For TaSi2 (P6_422), the aim was to find the biaxial strain in the (11-20) plane at which the volume per atom reaches 13.856 Å³, to within 0.020 Å³. The calculations were made with PBEsol in GPAW. Please keep in mind that the runs are restricted to -2.25, -1.5, -0.75 and 0 %.

The first run, at 0 %, gave 14.361 Å³. With the result too high, I relied on the fact that stretching a crystal usually gives it more volume. That points towards -0.75 %, which gave 14.195 Å³. Drawing a straight line through the last two results, one arrives at about -2.28 %. The closest setting available is -2.25 %, and it gave 13.870 Å³. As this is within the tolerance, no further runs were needed. The search took three runs in total.